The task was to find, by calculation with PBEsol in the unnamed plane-wave code, the share of Si replaced by Pb at which Si3Ge4Sn (I-42m) has a lattice parameter a of 6.174 Å within 0.040 Å. I should say that runs are possible at 0, 33.3, 66.7 and 100 % and at nothing in between.

At 100 %, the first calculation gave 6.271 Å. The first run was at one end of the available settings, and its result came out too high. That leaves only the settings on one side, so the next run used 66.7 %, which gives 6.072 Å. The two neighbouring settings 66.7 % and 100 % give results on either side of 6.174 Å, and neither is within the tolerance. The better of them is 100 %, with 6.271 Å. A straight line between the two results meets the target at about 84 %, which falls between the available settings.